Calculations with PET-OMat-S, performed in UPET 0.3.1, were used to establish at which pressure the volume per atom of Cu3Au (Cu3Au type) came to 12.800 Å³ within a tolerance of 0.070 Å³. The calculations were restricted to 0, 5, 10, 15 and 20 GPa, and no other settings were available.

The first run, at 0 GPa, gave 13.382 Å³. The current value was too high, and because pressure lowers the volume per atom, the search turned to the side this implied. At 10 GPa the result was 12.594 Å³. With the target enclosed by the runs at 0 GPa and 10 GPa, the next calculation was carried out at 5 GPa and yielded 12.949 Å³. Between the neighbouring settings 5 GPa and 10 GPa the value passed the target of 12.800 Å³, yet both results remained outside the tolerance. Setting 5 GPa gave the closest value, 12.949 Å³, and a straight line through the two results reached the target near 7.1 GPa.